**Identifying a crystal of suitable electron affinity among sheets that contain sulfur**

The search covers 12 sheets that contain sulfur and seeks an electron affinity of 4.803 eV, within 0.060 eV. The electron affinity of each candidate is calculated separately with PBE in VASP. The structures were taken from an earlier relaxation with LDA. Earlier calculations provide the band gap for all candidates. These values are collected below.

| candidate | band gap (eV) |
|---|---|
| GeS | 0.553 |
| FePS4 | 0.350 |
| WMo3Se2S6 | 1.812 |
| W2SeS3 | 1.948 |
| Sn2Se3S | 0.809 |
| Hf3Se5S | 0.497 |
| SnSeS | 0.901 |
| WMoSeS3 | 1.795 |
| GeBi2Te2S2 | 0.278 |
| WMoS4 | 1.870 |
| ZrSeS | 0.537 |
| SnS2 | 1.644 |

For sheets that contain sulfur, earlier results indicate that the band gap and the electron affinity mostly move in opposite directions: a larger band gap tends to accompany a smaller value of electron affinity. The choice of candidates follows this.

First, W2SeS3 is calculated, giving an electron affinity of 3.521 eV. This result is too low, so the next candidate has a smaller band gap: GeS, with 0.553 eV. It gives 4.354 eV. Because the result is too low, GeBi2Te2S2 is calculated next. Its band gap of 0.278 eV is smaller, and it yields 4.783 eV. This is the crystal that was looked for, and the search ends.